This record asks which of 14 crystals that contain hafnium has a formation energy of −1.436 eV/atom, to within 0.100 eV/atom. The formation energy is calculated for one candidate at a time with PBEsol in Quantum ESPRESSO.

The table below gives the known mean atomic mass for every candidate.

```
candidate           mean atomic mass (u)
SrHfAl2O6 (I-42m)                   41.6
Sr2HfTiO6 (C2/m)                    49.8
Zr4HfV2N7 (Cm)                      53.1
HfSnSe4 (Cmmm)                     102.2
Hf2TiCN2 (I4mm)                     74.1
Zr3Hf2C5 (R-3m)                     69.1
Hf2V2N3 (R3m)                       71.6
Mg2HfTiO6 (R3)                      37.1
HfTiNbWN4 (P2/m)                    69.9
ZrHfS4 (Cmmm)                       66.3
Hf3NbO8 (C222)                      63.0
ZrHfNb2O8 (Pmm2)                    48.6
Ba2Sc4ZrHfO12 (Pm)                  45.8
HfTa2Si6 (C222)                     78.8
```

Among crystals that contain hafnium, a higher mean atomic mass has mostly gone with a higher formation energy in earlier results. The search used this as a guide.

Starting with Ba2Sc4ZrHfO12, the calculated formation energy is −3.396 eV/atom.

To bring the value up, a candidate with a higher mean atomic mass is needed. HfTa2Si6, whose mean atomic mass is 78.8 u, gives −0.594 eV/atom.

On a linear estimate the target corresponds to a mean atomic mass of about 68.9 u. Among those left, Zr3Hf2C5 lies closest with 69.1 u. Its result is −0.968 eV/atom.

Draw a straight line through the last two results. It reaches the target near a mean atomic mass of 57.0 u. The closest remaining candidate is Zr4HfV2N7 (53.1 u), and it gives −1.689 eV/atom.

Taking the last two results as points on a straight line places the target at a mean atomic mass near 58.7 u. With 63.0 u, Hf3NbO8 is the nearest remaining candidate. It gives −3.294 eV/atom.

Contrary to the rule of thumb, Hf3NbO8 ended up further from the target. Evidently mean atomic mass is not all that counts. The search goes on. As the result falls short of the target, the next candidate has a higher mean atomic mass. ZrHfS4 (66.3 u) yields −1.500 eV/atom.

This crystal meets the target within the tolerance, and the search finished after six runs.